### Search over strain along [001] under uniaxial stress for a given volume per atom of LiGaO2 (P4/mmm)

For LiGaO2 (P4/mmm), the strain along [001] under uniaxial stress is varied until the volume per atom is within 0.007 Å³ of 8.057 Å³. The runs use LDA in Quantum ESPRESSO 7.5. Results can be obtained for -1.6, -0.8, 0, +0.8 and +1.6 %, and for no setting in between or beyond.

A first run at 0 % yields 7.983 Å³.

The next run uses +0.8 % and gives 8.018 Å³. It was chosen because the value so far is too low and stretching a crystal usually gives it more volume.

A straight line through the last two runs reaches the target at about +1.69 %. The nearest available setting is +1.6 %, which gives 8.055 Å³.

With this result the target of 8.057 Å³ is met within the tolerance, after three runs in total.